# Search over biaxial strain in the (11-20) plane for a target maximum zone-centre phonon frequency without LO shift in LaGa2 (P6/mmm)

The target is a maximum zone-centre phonon frequency without LO shift of 236.09 cm⁻¹ for LaGa2 (P6/mmm), within 1.00 cm⁻¹. To find the biaxial strain in the (11-20) plane that gives it, runs with PET-MAD-S 1.6 in UPET 0.3.1 were made. At present, runs can be set up at -3.6, -2.4, -1.2 and 0 % only.

A first run at 0 % results in 218.07 cm⁻¹.

A value that is too low, from a first run at an extreme setting, leaves settings on one side only. Next in line was -2.4 %, which gave 235.53 cm⁻¹.

This lies within the tolerance, and the search ends here.